# Density of TaV2 (cubic Laves) as a function of pressure

For TaV2 (cubic Laves), the pressure is varied until the density lies within 0.01 g/cm³ of 11.01 g/cm³. The density at each setting is calculated with PBEsol in the unnamed plane-wave code. Runs are available only at 0, 2, 4 and 6 GPa.

We begin at 0 GPa and obtain 10.72 g/cm³. The result so far is too low. Since pressure raises the density, the next run uses 4 GPa, which gives 10.92 g/cm³.

From the last two runs, a straight line places the target at roughly 5.8 GPa, so the nearest available setting, 6 GPa, is run next and gives 11.01 g/cm³. The search is complete after three runs, since this value is within the tolerance.

All runs are collected in the following table, in the order of calculation.

| pressure (GPa) | density (g/cm³) |
|---|---|
| 0 | 10.72 |
| 4 | 10.92 |
| 6 | 11.01 |